The question is which of 11 crystals of two elements has a transverse speed of sound of 3.36 km/s, within 0.10 km/s. I answer it by calculating the candidates one after another with PET-OMAD-S in UPET.

The table below gives the volume per atom of each candidate, as known from earlier calculations.

\begin{tabular}{lr}
\hline
candidate & volume per atom (Å³) \\
\hline
WO3 (ReO3 type) & 13.78 \\
NbP (WC type) & 15.53 \\
TiRh3 (Cu3Au type) & 13.69 \\
Te5Se (P1) & 30.17 \\
Ta8Au (I4/mmm) & 17.55 \\
Si5Sn3 (P-43m) & 24.98 \\
Ta5Nb (P2/m) & 17.65 \\
SnC (zinc blende) & 15.94 \\
Si13Sn (R3) & 20.84 \\
ScPt2 (cubic Laves) & 17.03 \\
AlRu (P2\_13) & 13.66 \\
\hline
\end{tabular}

I used a trend from earlier results for crystals of two elements. Those with a larger volume per atom mostly have a lower transverse speed of sound.

First I calculated NbP, and the transverse speed of sound is 3.91 km/s. Since the result is too high, I moved to Ta5Nb, whose volume per atom is larger at 17.65 Å³. The result is 1.30 km/s. From a linear estimate over the last two runs, the volume per atom should be about 15.98 Å³. The closest remaining candidate is SnC at 15.94 Å³, which gives 3.43 km/s. With this result, I have found the crystal I was looking for, after three runs.